There are 10 crystals that contain selenium to choose from. We look for one with a minimum direct gap of 1.170 eV, within 0.050 eV. The minimum direct gap is calculated with PBEsol+D3(BJ) in GPAW, one candidate at a time.

The following table gives the known mean atomic mass of every candidate.

| candidate | structure | mean atomic mass (u) |
|---|---|---|
| AlAgSe2 | I-42d | 73.20 |
| Al2SeS | P6_3mc | 41.25 |
| Zn3BeSe4 | P3m1 | 65.13 |
| Ga8Se5S3 | P3m1 | 65.55 |
| MgCdSe2 | P-6m2 | 73.66 |
| Zn4SeS3 | P-43m | 54.58 |
| Al2Se2BrCl | Pmm2 | 54.54 |
| BSe | P-3m1 | 44.89 |
| Zn2SeS | P3m1 | 60.45 |
| Zn2BeSeS2 | P3m1 | 47.14 |

Among crystals that contain selenium, a higher mean atomic mass mostly goes with a smaller minimum direct gap. This is known from earlier results. It guides the choice of candidates. The first candidate is Al2SeS. Its minimum direct gap comes out as 2.187 eV. The last result is too high. We therefore try Zn2SeS, whose mean atomic mass of 60.45 u is higher. This gives 1.526 eV. A straight line through the last two results puts the target at a mean atomic mass of about 70.79 u. Of the remaining candidates, AlAgSe2 comes nearest, with 73.20 u. It gives 1.153 eV. The tolerance is met. We have found the crystal we were looking for.